Goal: find which of 14 crystals that contain sulfur comes to a maximum zone-centre phonon frequency without LO shift of 614 cm⁻¹, within 10 cm⁻¹. I ran PET-OMAD-S in UPET, one candidate after another.

For each candidate the mean atomic mass is already known and given here.

```
candidate   structure  mean atomic mass (u)
Au3AsS4         I-42m                 99.26
Ge4SeS3          R-3m                 58.21
CaZn3S4          P3m1                 45.56
AuBS2           I-42d                 67.97
Co2Sb2SO           Pm                 68.24
BeSO4             I-4                 17.51
Cd3Hg3SeS5       P3m1                 98.19
BaSrZr2S6       P-6m2                 59.98
MgCu2SeS2        P3m1                 49.08
CsInS2           R-3m                 77.96
In2CuAsS2       I-4m2                 72.04
SnS2            Fd-3m                 60.94
ZnCd4Se3S2       Imm2                 81.61
In2TeS           R-3m                 97.32
```

Earlier results for crystals that contain sulfur show that those with a higher mean atomic mass mostly have a lower maximum zone-centre phonon frequency without LO shift. I used this to guide the choice.

I began with Cd3Hg3SeS5 and got 289 cm⁻¹.

That is too low, so next is a crystal with a lower mean atomic mass: AuBS2, with 67.97 u. It gives 619 cm⁻¹.

That is close enough to 614 cm⁻¹, so the search ends with this crystal.